The question was which of 8 yttrium vacancies in crystals that contain oxygen has a defect formation energy of 13.19 eV, within 0.10 eV. I calculated the defect formation energy one candidate at a time with MACE-MPA-0+D3(BJ) in MACE. The table below collects the maximum shift of a host atom of the candidates from earlier calculations.

\begin{tabular}{lrrr}
\hline
candidate & crystal structure & defect & max. shift of a host atom (Å) \\
\hline
Y2O3 & R-3c & Y vacancy, cell of 29 atoms & 0.342 \\
Y2SiGeO7 & Cm & Y vacancy, cell of 32 atoms & 0.795 \\
YTaO4 & P2/c & Y vacancy, cell of 23 atoms & 0.811 \\
LaYAl2O6 & Imm2 & Y vacancy, cell of 39 atoms & 0.350 \\
YInO3 & R32 & Y vacancy, cell of 29 atoms & 0.297 \\
Y2TaNbO8 & C2 & Y vacancy (site 1 of 2), cell of 23 atoms & 0.793 \\
YAl3O6 & R3 & Y vacancy, cell of 39 atoms & 0.179 \\
YNbO4 & C2/c & Y vacancy, cell of 23 atoms & 0.402 \\
\hline
\end{tabular}

The guide here was a trend from earlier results for yttrium vacancies in crystals that contain oxygen, in which a larger maximum shift of a host atom mostly comes with a higher defect formation energy. I started with the Y vacancy in YAl3O6, which gave 11.96 eV. That is too low, so the next candidate needed a larger maximum shift of a host atom: the Y vacancy in Y2O3, with 0.342 Å. It gave 3.47 eV. That moved away from the target. So for the Y vacancy in Y2O3 the maximum shift of a host atom alone doesn't decide it. With the result too low, the Y vacancy in YTaO4 came next because of its larger maximum shift of a host atom (0.811 Å). It gave 13.24 eV. That matches the target of 13.19 eV, so the search among the crystals ended here after three runs.